**Biaxial strain in the (0001) plane required for a target density in Te (P3_221)**

This memo describes a search for the biaxial strain in the (0001) plane at which Te (P3_221) has a density of 6.770 g/cm³, within 0.010 g/cm³. Each run is a calculation with PBE+D3(BJ) in GPAW. Calculations can be run only at the following settings: -2.25, -1.5, -0.75 and 0 %.

The first run, at 0 %, gives 6.680 g/cm³. With the result too low, the choice of the next setting follows from the fact that stretching a crystal usually lowers its density. Running −0.75 % gives 6.743 g/cm³.

The result moved toward the target but did not reach it. Continuing in the same direction, the run at −1.5 % gives 6.807 g/cm³. The target of 6.770 g/cm³ falls between the results of neighbouring settings −1.5 % and −0.75 %. Neither of these is within the tolerance, and there is no setting in between, so the search stops here. The closer of the two is −0.75 %, with 6.743 g/cm³. On a straight line between the two results, 6.770 g/cm³ would be reached at about −1.07 %.